The task was to find the biaxial strain in the (0001) plane that brought the density of AlGaAsN (P3m1) to 4.67 g/cm³, within 0.01 g/cm³. Calculations were done with PET-MAD-S 1.6 in UPET. The search was limited to the settings for which runs were possible, namely -2.4, -1.6, -0.8 and 0 %.

At -0.8 %, the first result was 4.73 g/cm³. 0 % came next and gave 4.67 g/cm³. It was chosen because the value had been too high and stretching a crystal usually lowers its density. This met the target of 4.67 g/cm³ within the tolerance after two runs in total.